**Crystals of three elements: finding a match for a target Debye temperature**

Out of 11 crystals of three elements, which one has a Debye temperature of 163.2 K, within 20.0 K? We calculate Debye temperature one candidate at a time with PBEsol in SIESTA. What we do know up front is the mean atomic mass of every candidate:

| candidate | mean atomic mass (u) |
|---|---|
| LiCuAg (Imma) | 59.45 |
| Rb2PtCl6 (Fm-3m) | 64.30 |
| In2CdO4 (spinel) | 58.01 |
| Li4BrCl3 (R-3m) | 26.75 |
| Li3VO4 (I-42m) | 16.97 |
| SnPb3Te4 (Pm-3m) | 156.34 |
| Na3PSe4 (I-43m) | 51.98 |
| VMoC2 (P4/mmm) | 42.73 |
| YPt3B (R-3m) | 136.99 |
| Ca3SiO (Pm-3m) | 32.86 |
| Mg3Hg2Te5 (I-4m2) | 111.21 |

For crystals of three elements, a higher mean atomic mass has mostly gone with a lower Debye temperature in earlier results, so that's a useful guide here.

We start with Li3VO4, and its Debye temperature comes out at 538.8 K.

The value being too high, the search turns to Mg3Hg2Te5, which has a higher mean atomic mass (111.21 u). Its calculated value is 148.0 K.

That matches the target of 163.2 K within the tolerance, so this crystal is the one we wanted.